Target for this search: a volume per atom of 32.100 Å³ for InSb (zinc blende), within 0.200 Å³, set by choosing the pressure. The runs are done with PBEsol in VASP. For now, the runs are limited to the settings 0, 2, 4, 6 and 8 GPa.

The search begins at 2 GPa, which gives 33.239 Å³. So far the result is too high. It is known that pressure lowers the volume per atom. Following this, the search moves to 6 GPa and obtains 31.099 Å³.

Following a linear estimate from the last two results, the target lies near 4.1 GPa, so the next run is at 4 GPa. It gives 32.057 Å³. The search is complete after three runs, since the value meets the tolerance.